At which biaxial strain in the (001) plane does the density of NbMoN2 (Cm) come to 8.754 g/cm³, within 0.020 g/cm³? We answer this with calculations using PET-MAD-S 1.6 in UPET. The setup permits runs at -2, -1, 0, +1 and +2 %. No intermediate or further settings enter the calculation.

We start at +1 % and obtain 8.511 g/cm³. The current value is too low. Since stretching a crystal usually lowers its density, the search moves to 0 %, which gives 8.624 g/cm³.

Drawing a straight line through the last two results, we expect the target at about -1.2 %. The run at -1 %, the nearest setting, yields 8.745 g/cm³. This is close enough to the target of 8.754 g/cm³, and the protocol ends after three runs.